Using PBEsol in VASP 6.6.1, we search for the biaxial strain in the (0001) plane that gives Pd6Si2Ge (P-62m) a mean nearest-neighbour distance of 2.493 Å, within a tolerance of 0.002 Å. Only the settings 0, +1, +2 and +3 % can actually be computed here.

Our first calculation is at 0 %, and it gives 2.472 Å.

The current value is too low. From physics, stretching a crystal usually moves its atoms apart, so the search moves on to +1 %. The result is 2.482 Å.

Drawing a straight line through the last two results, we expect the target at about +2.1 %. At +2 %, the nearest setting we can use, the result is 2.493 Å.

That meets the target, so we stop after three runs.